To identify, among 11 crystals that contain rhodium, a crystal with a formation energy of −1.55 eV/atom to within 0.04 eV/atom, PBE calculations in Quantum ESPRESSO 7.5 are carried out for one candidate after another. For each candidate, the mean atomic mass is available beforehand, as shown below.

\begin{tabular}{lrr}
\hline
candidate & structure & mean atomic mass (u) \\
\hline
Al6Cu2Rh & C2/m & 43.5 \\
RhRu3 & Pmmn & 101.5 \\
Li8RhO6 & P6\_3cm & 17.0 \\
Pt2RhIrO8 & Immm & 67.8 \\
AlNiCuRh & F-43m & 63.0 \\
CuRh2 & I4/mcm & 89.8 \\
CuRh & NiAs type & 83.2 \\
Co2AgRh & P3m1 & 82.2 \\
Cu4AgRh & Cm & 77.5 \\
ZnCdRh4O8 & F-43m & 51.2 \\
AlCu2Rh & P4/mmm & 64.2 \\
\hline
\end{tabular}

Which candidate to try is decided with reference to crystals that contain rhodium, for which earlier work shows that a higher mean atomic mass is mostly accompanied by a higher formation energy. For Al6Cu2Rh, the first crystal calculated, the formation energy is −0.27 eV/atom. To lower the result, a candidate with a lower mean atomic mass is needed, and Li8RhO6 (17.0 u) is calculated next, giving −1.56 eV/atom. As the value lies within the tolerance of the target, this crystal is the one sought, found after two runs.